**Selecting a crystal from crystals of space group P-4m2 that contain antimony by its density**

We search 11 crystals of space group P-4m2 that contain antimony for a crystal with a density of 5.332 g/cm³, accepting deviations up to 0.200 g/cm³. Each candidate is calculated separately with PET-OMAD-S in UPET.

The candidates are listed below together with their mean atomic mass, which is known beforehand.

```
candidate   mean atomic mass (u)
B2SbP                      43.59
Ta5NbSb2                  155.15
La2ZnAgSb4                117.26
Al4BiSb3                   85.27
Mg2AgAuSb2                 99.50
Ga6BiSb5                  103.01
Ga2SbP                     73.05
Mg2Ag2BiSb                 99.18
Sb2AsP                     87.35
LuYPt2Sb2                 149.59
Al2SbP                     51.67
```

Among crystals of space group P-4m2 that contain antimony, a higher mean atomic mass has in earlier results mostly gone together with a higher density. The search uses this to decide which candidate to try.

For Mg2Ag2BiSb, with which the search opens, the result is 7.025 g/cm³. Since the result lies above the target, we turn to a crystal with a lower mean atomic mass, namely Al4BiSb3 at 85.27 u. It gives 4.749 g/cm³. From the last two results on a straight line, the target lies at about 88.83 u in mean atomic mass. The run on Sb2AsP (87.35 u) gives 5.105 g/cm³. In total, three runs were carried out, and the search ends without locating the wanted crystal. From the trend in the results and the guiding rule, its mean atomic mass ought to lie between 87.35 u and 99.18 u, but the remaining candidates all fall outside this window. The nearest value found belongs to Sb2AsP and amounts to 5.105 g/cm³.